The band gap of crystals that contain selenium: locating a match

The task: find, among 10 crystals that contain selenium, a crystal whose band gap equals 3.11 eV to within 0.10 eV. sX-LDA calculations in VASP handle one candidate at a time. Before these calculations, r2SCAN relaxes the crystal structures. The candidates and their known mean atomic masses:

```
candidate,structure,mean atomic mass (u)
PdPt3Te5Se3,R3,130.55
Na2LiTaSe3S,Cm,62.86
Zn5Se4S,R3m,67.48
Pt2TeSe,P4/mmm,149.18
Cd3TeSeS,Imm2,95.98
Cd5Se4S,R3m,91.00
ZnCu2GeSe4,Aem2,72.62
Hg5Se4S,R3m,135.09
Zn3CdSe4,Pmm2,78.05
Li3TaSe3S,R3m,58.84
```

Earlier results for crystals that contain selenium show that those with a higher mean atomic mass mostly have a smaller band gap. We use this to guide the choice. Cd5Se4S comes first. Its band gap is 1.24 eV. Since the value is too low, we choose Li3TaSe3S, with a lower mean atomic mass of 58.84 u, and obtain 3.15 eV. With this the target 3.11 eV is reached, and this crystal is our answer. The search uses two runs.